### Finding the share of In replaced by Ga that gives InAs (zinc blende) a desired lattice parameter a

The question here is at which share of In replaced by Ga the lattice parameter a of InAs (zinc blende) reaches 5.90 Å, within 0.02 Å. Calculations with r2SCAN in the unnamed plane-wave code are used to answer it. Calculations are available only at the following settings: 0, 25, 50, 75 and 100 %.

We begin at 75 % and obtain 5.78 Å. The value is too low, and the direction to move is not yet known, so a second run follows at 100 %. It yields 5.67 Å. Following a straight line through the previous two results leads to about 48 %, so the next run is at 50 %. It gives 5.89 Å. Since this agrees with 5.90 Å within the tolerance, the search is complete after three runs.